Locating a crystal with a set effective electron mass among crystals of space group Cm that contain phosphorus

The effective electron mass of 11 crystals of space group Cm that contain phosphorus is calculated one candidate at a time, with PBE in GPAW 26.7.0, until one reaches 0.04 mₑ within 0.01 mₑ. Before these calculations, each structure was relaxed with PBEsol.

Earlier calculations provide the minimum direct gap listed below for each candidate.

| candidate | minimum direct gap (eV) |
|---|---|
| AlSbP2 | 0.67 |
| KPH2SO3 | 4.82 |
| AlGaIn4P6 | 1.06 |
| AlGa4InAs2P4 | 1.30 |
| Al2In3SbP4 | 0.85 |
| Ga6SbAs2P3 | 0.36 |
| Ga5InAs2P4 | 0.88 |
| Al3Ga2InP6 | 1.73 |
| AlGa2As2P | 1.37 |
| Ga2InP3 | 1.18 |
| Ga3SbAsP | 0.45 |

Within crystals of space group Cm that contain phosphorus, earlier results show minimum direct gap and effective electron mass mostly rising together, a larger minimum direct gap with a larger effective electron mass. This guides the search.

For AlGa2As2P, the first candidate, the effective electron mass is 0.09 mₑ. The value lies above the target, so Ga5InAs2P4 is chosen for its smaller minimum direct gap, 0.88 eV. It yields 0.09 mₑ. This is too high, so the next candidate has a smaller minimum direct gap: Ga3SbAsP, with 0.45 eV. It gives 0.04 mₑ. That is close enough to the target, and this crystal is the one looked for.